**Selecting a crystal by minimum direct gap among crystals of space group Pm**

We seek, among 10 crystals of space group Pm, one whose minimum direct gap is 4.22 eV within 0.06 eV, calculating the minimum direct gap of one candidate at a time with HSE06 in the unnamed plane-wave code. The crystal structures were relaxed beforehand with PBEsol.

Each candidate, with its mean atomic mass, which is already known:

```
candidate   mean atomic mass (u)
Al5B3N8                     17.5
ZrHfSi4N8                   35.3
Au2SeC2SN2                  69.6
Ta3VO10                     53.8
TaNbO5                      50.6
ZrSn2N4                     55.0
Ag2SeC2SN2                  47.4
Cu2SeC2SN2                  36.3
Sc3Al5N8                    23.9
HfSi4GeN8                   34.0
```

Earlier results for crystals of space group Pm show that those with a higher mean atomic mass mostly have a smaller minimum direct gap. This guides the choice among the candidates. For Ag2SeC2SN2, the first candidate, the minimum direct gap is 3.49 eV. Too low. Next candidate, lower in mean atomic mass: ZrHfSi4N8 (35.3 u), with 3.38 eV. With ZrHfSi4N8, the result moved away from the target. The rule of thumb fails here, so mean atomic mass is not the only factor. The search continues. Since the last result is too low, the next candidate has a lower mean atomic mass: Al5B3N8, at 17.5 u, giving 5.16 eV. The linear estimate for the mean atomic mass is about 26.9 u, and of the remaining candidates Sc3Al5N8 comes nearest, with 23.9 u. It gives 4.70 eV. The last two results, joined by a straight line, place the target near a mean atomic mass of 30.6 u. HfSi4GeN8, with 34.0 u, comes nearest and gives 4.18 eV. The result matches the target 4.22 eV, so this is the crystal looked for. The search stops after five runs.